Which of the 10 crystals of two elements reaches a minimum direct gap of 1.987 eV, within 0.300 eV? To answer this, optPBE-vdW calculations in VASP 6.6.1 are run for one candidate at a time.

Listed below is the volume per atom of every candidate, as obtained in earlier calculations.

<table>
<tr><th>candidate</th><th>volume per atom (Å³)</th></tr>
<tr><td>BeO (P4_2/mnm)</td><td>7.34</td></tr>
<tr><td>SiI3 (R-3)</td><td>43.73</td></tr>
<tr><td>CO2 (P4_2/mnm)</td><td>14.61</td></tr>
<tr><td>BP (zinc blende)</td><td>11.88</td></tr>
<tr><td>Te2C (P4_2/mnm)</td><td>39.06</td></tr>
<tr><td>SiGe3 (P-4m2)</td><td>23.05</td></tr>
<tr><td>PbS2 (Fd-3m)</td><td>27.25</td></tr>
<tr><td>BaO (rock salt)</td><td>21.66</td></tr>
<tr><td>SiGe (R-3m)</td><td>22.15</td></tr>
<tr><td>BeO (rock salt)</td><td>6.13</td></tr>
</table>

Among crystals of two elements, a larger volume per atom has mostly gone with a smaller minimum direct gap in earlier results. The choice of candidates follows this trend.

The first candidate is BP, with a minimum direct gap of 3.468 eV.

Since the result is above the target, the next candidate has a larger volume per atom. The choice is CO2 (14.61 Å³), which gives 6.835 eV.

Moving away from the target, the result for CO2 goes against the rule of thumb, and the volume per atom is evidently not all that counts. The search goes on. Since the result is above the target, the next candidate has a larger volume per atom. The choice is Te2C (39.06 Å³), which gives 1.553 eV.

This is too low, so a crystal with a smaller volume per atom is next: PbS2, with 27.25 Å³. It gives 0.261 eV.

The result for PbS2 moved away from the target, against the rule of thumb, so the volume per atom is not all that counts. The search continues. With the result too low, BaO is chosen for its smaller volume per atom of 21.66 Å³. It yields 2.162 eV.

That value lies close enough to 1.987 eV, and this crystal ends the search after five runs.